Minimum direct gap of HfS2 (CdI2 type) as a function of number of layers

The question is at which number of layers the minimum direct gap of HfS2 (CdI2 type) reaches 1.983 eV, within 0.009 eV. I answered it with optB88-vdW calculations in CP2K 2026.2. Before these calculations, the structures were relaxed with r2SCAN+D3(BJ). I can only run it at 1, 2, 3 and 4 layers.

At 2 layers, the first result is 2.083 eV. That is too high. One run doesn't show which way to go, so I made a second one at 3 layers. It gives 2.010 eV.

That step went the right way but not far enough. So I went further, to 4 layers. It gives 1.977 eV. This is close enough to 1.983 eV. The search ends after three runs.